## Searching crystals that contain germanium for a target mean nearest-neighbour distance

The aim was to find, among 8 crystals that contain germanium, a crystal with a mean nearest-neighbour distance of 1.876 Å within 0.030 Å. Calculations used PBE+D3(BJ) in VASP, one candidate after another. The table lists the mean atomic mass of each candidate, which was already known.

| candidate | structure | mean atomic mass (u) |
|---|---|---|
| ZrGe2SnO8 | Pmm2 | 40 |
| BeGeS3 | R3m | 36 |
| GePbAs2 | P3m1 | 107 |
| GeSn3Se8 | P2/m | 88 |
| MgZnGe4O10 | Amm2 | 34 |
| Mg2Ge | antifluorite | 40 |
| Hg2GeSnO5 | P3m1 | 75 |
| VRhGe2Te6 | R3 | 106 |

Among crystals that contain germanium, a higher mean atomic mass mostly goes with a larger mean nearest-neighbour distance, according to earlier results. This trend guided the search.

Hg2GeSnO5 was calculated first. It gives 2.165 Å. The value is too high. The next candidate, ZrGe2SnO8, has a lower mean atomic mass of 40 u and gives 1.941 Å. To lower the result, we chose MgZnGe4O10, whose mean atomic mass is lower (34 u). This gives 1.889 Å. The result is within the tolerance, so the search ends with this crystal after three runs.